The volume per atom of Si3GeO8 (P3) depends on the share of Si replaced by Sn. We seek the setting that gives 18.8 Å³, within 0.3 Å³, using calculations with PBE in VASP. Runs may be carried out at 0, 33.3, 66.7 and 100 %, and at no other settings.

We begin at 0 %, which yields 16.7 Å³. The first run was placed at one end of the range of settings, and its result came out too low. Only settings on one side are left to try, so the search moves to 66.7 %, which gives 20.5 Å³. Drawing a straight line through the two most recent points, we expect the target at roughly 37 %. The closest setting we can use is 33.3 %. It gives 18.7 Å³. This agrees with the target within the tolerance, and the search concludes.